Among 10 films that contain silicon, we looked for one with an ionisation energy of 8.0 eV, allowing 0.1 eV, and evaluated the candidates one by one with PBE in Quantum ESPRESSO. The geometries used here come from earlier relaxations with PBEsol.

The table below lists the band gap of each candidate, as known from earlier calculations.

```
candidate          crystal structure                              film  band gap (eV)
Si4AsN3O2(110)                     –            9 Å, As at the surface          0.880
SiO2(100)                   P4_32_12                             7.6 Å          5.686
Y2Si2O7(010)                  P2_1/c                            16.2 Å          4.320
Si3Cl(111)                         –  9 Å, H-capped, Cl at the surface          0.928
Si3Br(111)                         –  9 Å, H-capped, Br at the surface          0.869
Si4SbN3O2(110)                     –            9 Å, Sb at the surface          0.682
Si4PN3O2(110)                      –             9 Å, P at the surface          1.948
Si3Sn(11-20)                    P3m1                   8.0 Å, H-capped          1.560
Si2SO3(0001)                       –             7 Å, S at the surface          2.937
Si2Ge2AsN3O2(100)                  –           10 Å, As at the surface          1.461
```

The choice is guided by earlier results for films that contain silicon, in which a larger band gap mostly came with a higher ionisation energy. Starting with Si3Br(111), we obtain 5.3 eV. The result is under the target, so the next choice was Y2Si2O7(010), with its larger band gap of 4.320 eV. It gives 6.5 eV. This is too low, so we turned to a crystal with a larger band gap: SiO2(100), whose band gap is 5.686 eV, gives 8.0 eV. This is within the tolerance, so the crystal sought has been found after three runs.